Screening films with (110) faces for a given minimum direct gap

The aim is to find which of 11 films with (110) faces has a minimum direct gap of 0.775 eV, to within 0.100 eV. The minimum direct gap is calculated for one candidate at a time with PBEsol in the unnamed code.

The candidates and their mean nearest-neighbour distance, as obtained in earlier calculations, are tabulated below.

```
candidate       crystal structure                     film  mean nearest-neighbour distance (Å)
TiNiGe(110)          half-Heusler                   11.9 Å                                2.376
Pb2SeS(110)                  P4mm                    9.2 Å                                2.825
Ba4P2O(110)                  Cmce                   16.2 Å                                2.783
ZrO2(110)                  P2_1/c                   10.9 Å                                2.038
TaGaO4(110)              I4_1/amd                    9.1 Å                                1.866
MgF2(110)                  rutile                   16.4 Å                                1.965
YSc4AlN6(110)                   –   9 Å, Al at the surface                                2.113
CuI(110)              zinc blende                   10.6 Å                                2.524
AgGaS2(110)                 I-42d                   10.0 Å                                2.301
Ga3AsN2(110)               Cmc2_1                   10.3 Å                                2.012
Hg5Te3Se2(110)                  –  12 Å, Se at the surface                                2.705
```

Previous results show a tendency, within films with (110) faces, for a larger mean nearest-neighbour distance to go with a smaller minimum direct gap. This informs the order in which candidates are examined.

The search starts with Ba4P2O(110), which gives 1.095 eV.

This is too high, so a crystal with a larger mean nearest-neighbour distance comes next: Pb2SeS(110), whose mean nearest-neighbour distance is 2.825 Å. It gives 0.724 eV.

That matches the target of 0.775 eV to within tolerance, so this crystal is the one sought, found after two runs.